Searching films with (111) faces for a given work function

We search 16 films with (111) faces for a work function of 4.088 eV, allowing 0.090 eV. The candidates are calculated one after another with PBE, using VASP 6.6.1. From earlier calculations we know the mean nearest-neighbour distance of each candidate. These values are collected below.

\begin{tabular}{lrrr}
\hline
candidate & crystal structure & film & mean nearest-neighbour distance (Å) \\
\hline
K(111) & – & 12 Å, K at the surface & 4.4428 \\
TaAg3(111) & Cu3Au type & 9.6 Å & 2.7670 \\
Cd2AgAu(111) & – & 7 Å, Cd at the surface & 2.9270 \\
NiCu2(111) & fluorite & 12.7 Å & 2.3476 \\
Pd3Sn(111) & Cu3Au type & 9.3 Å & 2.8179 \\
La3In(111) & – & 9 Å, In at the surface & 3.4429 \\
Fe2Ni3(111) & – & 10 Å, Fe at the surface & 2.4875 \\
Mo(111) & bcc & 5.5 Å & 2.5257 \\
Ni3Si(111) & Cu3Au type & 8.1 Å & 2.4459 \\
VNi2Cu3(111) & – & 13 Å, V at the surface & 2.3575 \\
In3Ag3Au2(111) & – & 10 Å, In at the surface & 2.9282 \\
Co3Ru2(111) & – & 10 Å, Ru at the surface & 2.4427 \\
FeNi2(111) & – & 12 Å, Fe at the surface & 2.4875 \\
Mg2AgAu(111) & – & 7 Å, Mg at the surface & 2.9205 \\
Pd(111) & fcc & 15.9 Å & 2.7831 \\
PtRh(111) & – & 9 Å, Pt at the surface & 2.6730 \\
\hline
\end{tabular}

In films with (111) faces, as earlier results show, the work function is mostly smaller where the mean nearest-neighbour distance is larger. This points to which candidate to take.

1. For the first candidate, TaAg3(111), the calculation gives 4.359 eV.
2. This is too high, so the next candidate should have a larger mean nearest-neighbour distance: In3Ag3Au2(111), with 2.9282 Å. It gives 3.925 eV.
3. A linear estimate based on the last two results points to a mean nearest-neighbour distance of about 2.8677 Å. We take Pd3Sn(111), whose mean nearest-neighbour distance of 2.8179 Å is closest among those left, and get 4.725 eV.
4. The value exceeds the target, which points to a crystal with a larger mean nearest-neighbour distance. Cd2AgAu(111) has 2.9270 Å, and its calculation gives 4.150 eV.

This crystal meets the target of 4.088 eV within the tolerance, so it is the one we wanted.